Which of 8 crystals that contain tin has an effective hole mass of 2.342 mₑ, within 0.100 mₑ? We calculate the effective hole mass candidate by candidate with PBE+D3(BJ) in VASP. A relaxation with PBE precedes these calculations and fixes the structures. We take the band gap of each candidate from earlier calculations and collect it in the table below.

```
candidate      structure  band gap (eV)
Zn2GeSnO6             R3           1.63
CsRbSn2Br6        P4/mmm           0.65
Zn4SiGeSn2O12         R3           1.46
Si2GeSnO8             C2           3.29
Si5SnC6             P31m           2.47
SnSiO4            C222_1           2.96
Si4SnC5            I-4m2           1.14
Si4SnC5             P3m1           0.62
```

Earlier results indicate that, among crystals that contain tin, the effective hole mass is mostly larger when the band gap is larger. We let this guide the search.

We begin with Si4SnC5 (P3m1) and find 0.610 mₑ. The result lies below the target. We move to a larger band gap and choose Zn2GeSnO6 (1.63 eV), which yields 2.286 mₑ. The value meets the target of 2.342 mₑ within the tolerance, so this crystal is the one we want.